The task was to find, by calculation with PBEsol in the unnamed code, the share of S replaced by Se at which SnS2 (Fd-3m) has a volume per atom of 26.57 Å³ within 0.20 Å³. I should say that runs are possible at 0, 25, 62.5, 87.5 and 100 % and at nothing in between.

The first run was at 25 %, with a result of 23.97 Å³. That is too low, and from one run alone it isn't clear which way to go, so the second run was at 62.5 %. It gave 25.20 Å³. Since the last step helped but didn't go far enough, I continued to 87.5 %. The result was 26.03 Å³. The result moved towards the target but didn't reach it, so I went on to 100 %, which gave 26.45 Å³. That meets the target within the tolerance, so there was no need to go further. In all, the search used four runs.